The task is to find, among 8 crystals that contain germanium, a crystal whose effective electron mass is 0.25 mₑ within 0.01 mₑ. We use vdW-DF2 in SIESTA 5.4.2 and calculate one candidate after the other. All calculations start from structures relaxed beforehand with PBEsol.

Earlier calculations give the band gap of each candidate, listed in the table below.

| candidate | structure | band gap (eV) |
|---|---|---|
| Si2GeO6 | C2 | 4.63 |
| SiGe | Imm2 | 0.68 |
| Ge3Sn3N8 | R3 | 0.81 |
| Si3Ge3N8 | R3 | 3.12 |
| HfGeO4 | Pmn2_1 | 3.64 |
| HfSiGe2O8 | C2/m | 2.21 |
| Hf3Ge3N8 | R3 | 1.20 |
| Rb4GeS4 | P-43m | 2.07 |

Among crystals that contain germanium, earlier results show the effective electron mass mostly rising with the band gap: a larger band gap usually means a larger effective electron mass. This guides the search. First we calculate HfGeO4 and obtain 0.65 mₑ. We need a lower result, which points to a smaller band gap. SiGe, with 0.68 eV, gives 0.25 mₑ. That meets the target of 0.25 mₑ within the tolerance, so this is the crystal we wanted.